**Screening films that contain silicon by ionisation energy**

Which of 9 films that contain silicon has an ionisation energy of 4.901 eV, within 0.090 eV? You calculate the ionisation energy for one candidate at a time with HSEsol in VASP. You start from structures that were already relaxed with PBE. The following table shows, for each candidate, the band gap that earlier calculations report.

```
candidate       crystal structure              film  band gap (eV)
Sr2Si(010)                   Pnma            10.3 Å            0.4
Li4SiGeS6(010)                 Cm            17.7 Å            3.4
SiC(10-10)               wurtzite  10.7 Å, H-capped            3.7
Si2Ge(11-20)                 P3m1   7.9 Å, H-capped            1.8
SiGe(110)             zinc blende  11.9 Å, H-capped            1.6
Si3SnC4(11-20)                R3m             6.4 Å            1.2
Si2Ge3Sn(100)               I-4m2   4.1 Å, H-capped            2.1
SiO2(110)                  C222_1            13.1 Å            3.2
TiPtSi(110)          half-Heusler            10.4 Å            0.5
```

Among films that contain silicon, those with a larger band gap mostly have a higher ionisation energy in earlier results, and this guides our choice. For Li4SiGeS6(010), the first candidate, you obtain 6.733 eV. Too high, so you choose Si2Ge(11-20), whose band gap is smaller at 1.8 eV. The calculation gives 5.122 eV. A straight line through the last two results puts the target at a band gap of about 1.6 eV. Of the candidates left, SiGe(110) comes nearest with 1.6 eV, and it gives 4.931 eV. The value is close enough to 4.901 eV, so this crystal is the answer.